**Adjusting share of Cs replaced by Rb to reach a chosen density for CsPbBr3 (Pnma)**

The question is at what share of Cs replaced by Rb the density of CsPbBr3 (Pnma) reaches 5.15 g/cm³, to within 0.01 g/cm³. It is answered by calculations with PBEsol in Quantum ESPRESSO 7.5. Runs can only be done at 0, 25, 50, 75 and 100 %. Nothing in between is available.

The first run, at 0 %, gives 5.26 g/cm³. As the opening run used the end-most setting and the result was too high, the search can only go one way from here. 25 % gave 5.22 g/cm³. The last two runs, joined by a straight line, point to roughly 69 %. Running at 75 %, the nearest available, gives 5.15 g/cm³. That is near enough to 5.15 g/cm³. Search finished after three runs.

All runs so far, in the order they were made:

| share replaced (%) | density (g/cm³) |
|---|---|
| 0 | 5.26 |
| 25 | 5.22 |
| 75 | 5.15 |